**Finding the strain along [0001] under uniaxial stress that gives Sn3N4 (P6_3/m) the wanted volume per atom**

Question for this entry: at which strain along [0001] under uniaxial stress does the volume per atom of Sn3N4 (P6_3/m) come to 16.419 Å³ (within 0.010 Å³)? I answer it with PBEsol runs in VASP 6.6.1. For this, I am restricted to runs at -2, -1, 0, +1 and +2 %.

The first run, at +2 %, gives 16.713 Å³. The current value is too high, and stretching a crystal usually gives it more volume. That points me to 0 %, which came out at 16.573 Å³. A straight line through the last two runs reaches the target at about -2.2 %. The nearest setting available is -2 %, which gives 16.421 Å³. This is within tolerance, so the search ends after three runs.